### Searching crystals of space group P-42_1m for a wanted value of density

Out of 14 crystals of space group P-42_1m, the aim was to find one with a density of 5.4 g/cm³, allowing 0.1 g/cm³. Candidates were calculated one after another with PBE in CP2K 2026.2. The known mean atomic mass of each candidate is given below.

```
candidate  mean atomic mass (u)
GeSnO4                    42.56
WO3                       57.96
HfGeO4                    52.52
SnSiO4                    35.13
NbWO4                     56.79
TaMoO4                    56.82
NbMoO4                    42.14
ZrHfO4                    55.62
TaNbO4                    56.31
NbVO4                     34.64
TiGeO4                    30.75
VAlO4                     23.65
HfTiO4                    48.39
SiGeO4                    27.45
```

Among crystals of space group P-42_1m, earlier results showed that the density was mostly higher where the mean atomic mass was higher. The search followed this trend.

The first candidate was SiGeO4, whose density came out as 5.1 g/cm³. Since the value was below the target, the search moved to a higher mean atomic mass with NbVO4, at 34.64 u, which gave 5.2 g/cm³. A straight line through the last two results put the target at a mean atomic mass of about 49.02 u. Of the remaining candidates, HfTiO4 came nearest, at 48.39 u, and gave 6.9 g/cm³. The linear estimate from the last two runs was a mean atomic mass of about 36.26 u. Among the crystals left, SnSiO4, at 35.13 u, was nearest, and its calculation gave 5.7 g/cm³. After four runs, the search was stopped. The results gathered and the guiding rule placed the mean atomic mass of the wanted crystal between 34.64 u and 35.13 u, but no remaining candidate had a value there. Of the crystals computed, NbVO4 came closest, with 5.2 g/cm³.